**The band gap of W4Te3Se5 (Cm) as a function of biaxial strain in the (100) plane**

We seek the biaxial strain in the (100) plane that brings the band gap of W4Te3Se5 (Cm) to 0.725 eV. The tolerance is 0.005 eV. Calculations use PBE+D3(BJ) in VASP. Calculations are available only at 0, +0.8, +1.6 and +2.4 %.

Run one uses +0.8 % and gives 0.752 eV. The result is too high. To find the direction, we run at +2.4 % and obtain 0.673 eV. A straight line through the last two runs reaches the target at about +1.35 %. The nearest available setting is +1.6 %. It gives 0.725 eV. This is within the tolerance of the target, so the search stops.